The task is to find, among 10 crystals of four elements, one whose effective hole mass equals 0.527 mₑ within 0.040 mₑ. Calculations with TM in VASP are done one candidate at a time. Earlier calculations give the minimum direct gap for every candidate. The following table lists them.

```
candidate    structure  minimum direct gap (eV)
SiGe2SnO8         Immm                      2.1
Sc2AlInN4         Cmmm                      1.0
BeCd5Te4Se2       P3m1                      0.5
MgZrAlIr         F-43m                      1.5
Hf2SiSnO8         Immm                      2.2
Al4SeC2S           I-4                      1.5
MgTiGaIr         F-43m                      1.2
MgZrTlIr         F-43m                      1.1
TiZnGaIr         F-43m                      0.7
Mg2GaAgTe4       I-42m                      1.6
```

We draw on earlier results for crystals of four elements. In these, a larger minimum direct gap usually comes with a larger effective hole mass. The search is guided accordingly.

The first candidate is Hf2SiSnO8. Its effective hole mass comes out as 1.587 mₑ. The result lies above the target. We therefore turn to a crystal with a smaller minimum direct gap: TiZnGaIr, at 0.7 eV. Its value is 0.526 mₑ. The calculation for TiZnGaIr gives 0.526 mₑ, which meets the target of 0.527 mₑ. This required two runs.